At what pressure does the lattice parameter a of NaN3 (C2/m) reach 5.676 Å, to within 0.030 Å? We answer this with calculations using PBEsol in Quantum ESPRESSO 7.5. Only the settings 0, 1.5, 3, 4.5 and 6 GPa are open to calculation, and no values in between can be tried.

The search opens with a run at 1.5 GPa, which gives 5.961 Å. So far the value is too high. Physics gives a clear hint here: pressure usually shortens the lattice parameters. Following that hint, we move to 3 GPa and obtain 5.797 Å. Drawing a straight line through the last two results, we expect the target at roughly 4.1 GPa. We run at 4.5 GPa, the closest available setting, and obtain 5.678 Å. That is close enough to the target of 5.676 Å, so we stop.